Searching sheets that contain hafnium for a target band gap

Using GPAW with PBE+D3(BJ), band gap is calculated candidate by candidate to find which of 10 sheets that contain hafnium reaches 0.50 eV within 0.05 eV. From earlier calculations, the mean nearest-neighbour distance of every candidate is already known and is given in the following table.

| candidate | form | mean nearest-neighbour distance (Å) |
|---|---|---|
| Hf3TaSe5S3 | single layer | 2.56 |
| Hf2TiS6 | 2 layers | 2.48 |
| ZrHfTiS6 | 2 layers | 2.46 |
| HfSeS | parallel, S over S | 2.59 |
| Hf2TeSe3 | 2 layers | 2.70 |
| HfPt2S6 | 2 layers | 2.42 |
| Hf2TeSeS2 | single layer | 2.62 |
| HfCdCl6 | single layer | 2.49 |
| HfNbS4 | 2 layers | 2.49 |
| HfTaTe2Se2 | 3 layers | 2.68 |

The choice of candidates relies on a trend from earlier results for sheets that contain hafnium: a larger mean nearest-neighbour distance mostly goes with a smaller band gap.

First in line is ZrHfTiS6, with a band gap of 0.60 eV. A larger mean nearest-neighbour distance is needed, and Hf2TiS6 (2.48 Å) is calculated next, returning 0.51 eV. Since this agrees with the target of 0.50 eV, the search ends with this crystal.